Which of 14 crystals that contain tellurium has a volume per atom of 26.98 Å³, within 0.30 Å³? The volume per atom is calculated for one candidate at a time, with Stillinger-Weber in LAMMPS. For all candidates, the mean atomic mass is known in advance. The values are as follows.

| candidate | mean atomic mass (u) |
|---|---|
| ZnCd2Te2Se (P3m1) | 104.1 |
| Hg6TeS5 (P31m) | 124.3 |
| Zn2CdHgTe2Se2 (Pc) | 107.1 |
| Zn2Cd4Te5S (P1) | 104.2 |
| ZnCd4Te3Se2 (R3m) | 105.6 |
| Zn8TeSe2S5 (Pm) | 60.6 |
| Hg4Te3S (I-42m) | 152.2 |
| ZnTe (P3m1) | 96.5 |
| Zn3HgTe2Se2 (Pmm2) | 101.2 |
| Zn5CdTeS5 (P3m1) | 60.6 |
| Zn4Hg5Te6S3 (P1) | 118.1 |
| Cd4TeSe3 (Cm) | 101.8 |
| Zn4Te3Se (I-42m) | 90.4 |
| Zn5CdHg2Te8 (Pm) | 116.3 |

Earlier results for crystals that contain tellurium show that those with a higher mean atomic mass mostly have a larger volume per atom. This trend guided the choice of candidates. The first calculation, for ZnCd4Te3Se2, gives 30.27 Å³. The result is above the target. So the next candidate has a lower mean atomic mass: Zn4Te3Se, at 90.4 u. It gives 26.88 Å³. This is the crystal that was looked for. No further crystals were checked.